**Finding the strain along [001] under uniaxial stress that gives AlB2PN2 (Cm) the wanted volume per atom**

We look for the strain along [001] under uniaxial stress that brings the volume per atom of AlB2PN2 (Cm) to 12.993 Å³, to within 0.010 Å³, calculating with PET-MAD-S 1.6+D3(BJ) in UPET 0.3.1. The settings available for the runs were -1.5, -1, -0.5 and 0 %, and no others.

The first run, at -0.5 %, gives 13.054 Å³. The value so far is too high. Since stretching a crystal usually gives it more volume, the next setting should lie on the side that corrects this, so we try -1 %, which gives 12.995 Å³. With this result inside the tolerance, we can stop the search.